This search covers 10 crystals that contain hydrogen. The goal is a minimum direct gap of 2.86 eV within 0.08 eV, and we calculate candidates one at a time using rev-vdW-DF2 in Quantum ESPRESSO 7.5.

The table below lists the mean atomic mass of each candidate, which is already known.

```
candidate,mean atomic mass (u)
LiH2NO3 (P2_1/c),10.14
GeH2 (P2_12_12_1),24.88
Sn2H2Se (C2/m),63.68
Zn3H4O5 (P-3m1),23.35
AgBiHN (R3m),82.97
HF (Cmc2_1),10.00
H2SeO4 (P2_12_12_1),20.71
GaH2N (P3m1),21.44
GeH2 (P4_32_12),24.88
MoH3F3 (R3m),22.28
```

Among crystals that contain hydrogen, a higher mean atomic mass has mostly gone with a smaller minimum direct gap in earlier results. We use that to guide the choice.

The first candidate is GeH2 (P4_32_12), and its minimum direct gap comes out as 1.52 eV.

Too low a value calls for a lower mean atomic mass. The candidate LiH2NO3, with 10.14 u, is calculated next and gives 2.82 eV.

This is the crystal we were looking for, so the search stops here.